Minimum direct gap of AlCl3 (C2/m) as a function of number of layers

For AlCl3 (C2/m), which number of layers gives a minimum direct gap of 5.329 eV? Within 0.010 eV is close enough. Calculations with PBE+D3(BJ) in VASP will tell. The available settings are 1, 2, 3 and 5 layers. No others can be run.

A first calculation at 1 layer gives 5.555 eV. Starting at an extreme setting gave a value that was too high. Only one direction is now open. The next run uses 2 layers and returns 5.401 eV. We have not gone far enough. The next run is at 5 layers, a step further on. It returns 5.271 eV. Since the target falls between the values at 2 layers and 5 layers, we pick 3 layers next. It yields 5.327 eV. The target is met, so the search finishes.